## A hunt through crystals of three elements for a given longitudinal speed of sound

Among 12 crystals of three elements, we search for one with a longitudinal speed of sound of 8.599 km/s, within 0.200 km/s, calculating each candidate in turn with PET-MAD-S 1.6 in UPET.

The search can draw on the mean atomic mass, known for all candidates and listed below.

| candidate | structure | mean atomic mass (u) |
|---|---|---|
| Al3P2N | Imm2 | 26 |
| YHfC2 | R-3m | 73 |
| TaSF2 | P4/mmm | 63 |
| V2Si3Ge | Amm2 | 43 |
| TiTa2Si2 | P4/mbm | 93 |
| Si3As3N | P6_3/m | 46 |
| Al2In3P5 | Imm2 | 55 |
| AlInP2 | R3m | 51 |
| GaInSb2 | F-43m | 107 |
| Ca4SnBi | P4mm | 81 |
| MoSiC2 | R3m | 37 |
| RuWC | R3m | 99 |

Earlier data on crystals of three elements suggest that the mean atomic mass and the longitudinal speed of sound move apart: a higher mean atomic mass mostly comes with a lower longitudinal speed of sound. The choice of candidates follows this.

For AlInP2, the first candidate, the calculation returns 5.710 km/s. The result falls short. The next candidate, Al3P2N, has a lower mean atomic mass of 26 u and yields 8.700 km/s. The result meets the target of 8.599 km/s, so this crystal is the answer.